One candidate at a time, the band gap of 10 crystals of space group I4/mcm that contain oxygen is calculated with PBE in GPAW until one comes to 3.740 eV, within 0.080 eV.

The table lists the formation energy of every candidate, taken from earlier calculations.

| candidate | formation energy (eV/atom) |
|---|---|
| MgZrO3 | -2.77 |
| CaZrO3 | -3.25 |
| CaTiO3 | -3.10 |
| SrTiO3 | -3.12 |
| CaMnO3 | -2.24 |
| SrRuO3 | -1.77 |
| MnCdO3 | -1.31 |
| CaSnO3 | -2.17 |
| PbTiO3 | -2.25 |
| MgTiO3 | -2.69 |

For crystals of space group I4/mcm that contain oxygen, previous results link a higher formation energy to a smaller band gap in most cases, which informs the next choice.

The first candidate is CaMnO3, with a calculated band gap of 0.606 eV.

To bring the value up, CaZrO3 is taken next, with a lower formation energy of -3.25 eV/atom. It gives 3.739 eV.

This is the crystal sought, and the search ends.